To find the strain along [0001] under uniaxial stress at which the effective hole mass of Li2NbBiO6 (R3) is 2.08 mₑ, within 0.01 mₑ, I ran a series of calculations with PBE in GPAW. The crystal structures themselves had been relaxed beforehand with LDA. The settings open to us are -1, 0, +1 and +2 %, and no other values can be run.

The first run, at 0 %, gave 2.04 mₑ.

The value was too low. A single run says nothing about the direction, so the second run went to -1 %, where the result was 2.10 mₑ. No setting reached the target in the end. -1 % and 0 % are neighbours among the available settings, and 2.08 mₑ lies between their results, yet neither result falls within the tolerance. The closer of the two is -1 %, with 2.10 mₑ, and a straight line between them reaches the target at about -0.7 %.